### Search over biaxial strain in the (0001) plane for a target density in Zn5Hg3S8 (P3m1)

We run VASP with PBE at several values of the biaxial strain in the (0001) plane until the density of Zn5Hg3S8 (P3m1) lies within 0.01 g/cm³ of 5.25 g/cm³. Runs are possible only at 0, +1, +2 and +3 %, and the search therefore stays within this set.

We begin with a run at 0 %. It gives 5.45 g/cm³.

So far the value is too high. We know that stretching a crystal usually lowers its density. The next run therefore uses +1 % and returns 5.38 g/cm³.

From a linear estimate through the last two points, the target lies at about +2.9 %. At the nearest setting, +3 %, we find 5.24 g/cm³.

This lies within the tolerance, and the search ends after three runs.